Our aim is to tune the pressure until the mean nearest-neighbour distance of CaSi (Cmcm) equals 2.72 Å within 0.01 Å, with every step computed using PBEsol in the unnamed plane-wave code. For this question we are restricted to runs at 0, 2, 4, 6 and 8 GPa.

The first run, at 0 GPa, gives 2.74 Å.
The result up to this point is too high. It is known that pressure usually brings the atoms closer together, so the setting has to be shifted accordingly, and with 2 GPa the calculation gives 2.71 Å.
This meets the target of 2.72 Å within the tolerance, and so the search is finished.